We look for the strain along [001] under uniaxial stress that brings the density of La2CuO4 (I4/mmm) to 7.085 g/cm³, to within 0.004 g/cm³, calculating with r2SCAN in VASP 6.6.1. The settings available for the runs were -1, 0, +1 and +2 %, and no others.

Our first run is at -1 %, and it comes out at 7.173 g/cm³.

The value so far is too high. Since stretching a crystal usually lowers its density, the next setting should lie on the side that corrects this, so we try +1 %, which gives 7.114 g/cm³.

A linear estimate from the last two runs puts the target near +2.0 %, so we run at +2 %, the closest setting available, and get 7.083 g/cm³.

With this result inside the tolerance, we can stop the search.